At which thickness of a film with (010) faces does the minimum direct gap of AlAuS3 (Cc) reach 0.71 eV, within 0.05 eV? PBEsol calculations in Quantum ESPRESSO 7.5 answer this. The answer is limited to the computed settings, which are 5.6, 11.3, 16.9 and 22.5 Å.

The search begins at 22.5 Å with a result of 0.28 eV.

Because the first run, at the end of the range, gave too low a value, all remaining candidates lie on one side. The next is 16.9 Å, with a result of 0.44 eV.

The last step went the right way but not far enough, so 11.3 Å is next. It gives 0.73 eV.

With this run the target of 0.71 eV is reached within the tolerance, after three runs in all.